### Screening films with (010) faces by ionisation energy

Our aim was to identify, among 12 films with (010) faces, a crystal with an ionisation energy of 6.58 eV to within 0.20 eV. Each candidate's ionisation energy was calculated in turn with PBEsol in Quantum ESPRESSO 7.5. Earlier calculations have already given the mean nearest-neighbour distance for every candidate, and these values are collected in the following table.

| candidate | crystal structure | film | mean nearest-neighbour distance (Å) |
|---|---|---|---|
| Al3In2As4P(010) | Imm2 | 4.1 Å | 2.423 |
| Al2GaIn2As5(010) | Cm | 6.2 Å | 2.482 |
| SrCa3O4(010) | C2/m | 8.6 Å | 2.296 |
| K2PdO2(010) | Immm | 7.9 Å | 2.220 |
| Li2MnO2F(010) | Cc | 8.7 Å | 1.884 |
| Sc2GeTe2Se2(010) | Imm2 | 5.7 Å | 2.655 |
| Al3Ga2InN6(010) | Cm | 14.4 Å | 1.893 |
| Rb2S(010) | Pnma | 5.0 Å | 3.122 |
| Hf3SiO8(010) | Cmmm | 9.9 Å | 1.872 |
| V2O5(010) | Pmmn | 11.5 Å | 1.688 |
| Li2AlGaO4(010) | C2/m | 4.3 Å | 1.867 |
| ZrTiO4(010) | P2/c | 5.1 Å | 1.882 |

Earlier results for films with (010) faces show that those with a larger mean nearest-neighbour distance mostly have a lower ionisation energy, and this was used to guide the choice of candidates.

A first calculation, for Li2AlGaO4(010), yielded an ionisation energy of 5.37 eV. The result was too low. We therefore chose a candidate with a smaller mean nearest-neighbour distance, V2O5(010) with 1.688 Å, and obtained 6.68 eV. This is the crystal that was sought, so the search ended here after two runs.